We look for the strain along [001] under uniaxial stress at which InAs (zinc blende) has a mean nearest-neighbour distance of 2.6421 Å, within 0.0006 Å. The runs use r2SCAN in VASP 6.6.1. Only the following settings are available for calculation: -2.4, -1.2, 0, +1.2 and +2.4 %.

A first calculation at 0 % returns 2.6453 Å. The current result is too high. It is known that stretching a crystal usually moves its atoms apart. The search therefore moves to −1.2 %, which yields 2.6425 Å. The deviation from the target 2.6421 Å is within the tolerance. The search ends here.